This section searches for the pressure that brings the mean nearest-neighbour distance of SrMgHfTiO6 (F-43m) to 2.1209 Å, to within 0.0020 Å, using PBE calculations in CP2K. The choice is limited to 0, 2, 4 and 8 GPa, since these are the only settings at which runs can be made.

The result of the first run, at 0 GPa, is 2.1360 Å.

Here the value is too high, and pressure usually brings the atoms closer together. This points to 4 GPa as the next setting, which yields 2.1197 Å. This is close enough to the target to fall within the tolerance, and the search finishes with two runs.